Using WC in SIESTA, we will calculate the shear modulus of 12 crystals of space group Fm-3m one by one until we find one at 55.88 GPa, allowing a deviation of 3.00 GPa.

From earlier calculations we already know the mean nearest-neighbour distance of each candidate. The table lists them.

| candidate | mean nearest-neighbour distance (Å) |
|---|---|
| HfVF6 | 2.00 |
| BaSrHf2O6 | 2.24 |
| Ba2ZrSnO6 | 2.26 |
| Ca6SbAsN2 | 2.58 |
| Ba2TiPbO6 | 2.17 |
| TiCu3 | 2.52 |
| Sr2TiPbO6 | 2.14 |
| TaFe3 | 2.53 |
| K2TaBiO6 | 2.17 |
| Cs2AgBiBr6 | 3.01 |
| Cs2AgAsBr6 | 2.91 |
| Cs2InAgBr6 | 2.95 |

For crystals of space group Fm-3m, earlier results show a common pattern: when the mean nearest-neighbour distance is larger, the shear modulus is mostly lower. Let's use that to pick candidates.

Starting with Ba2TiPbO6, the calculation yields 89.42 GPa.

Because the result is too high, we choose TaFe3, whose mean nearest-neighbour distance of 2.53 Å is larger. Its result is 86.68 GPa.

That is too high, so next is a crystal with a larger mean nearest-neighbour distance: Cs2InAgBr6, at 2.95 Å. It gives 11.56 GPa.

A straight line through the last two results puts the target at a mean nearest-neighbour distance of about 2.70 Å. Among the crystals left, Ca6SbAsN2 comes nearest (2.58 Å), and it gives 56.22 GPa.

This is the crystal we were looking for, so the search is finished.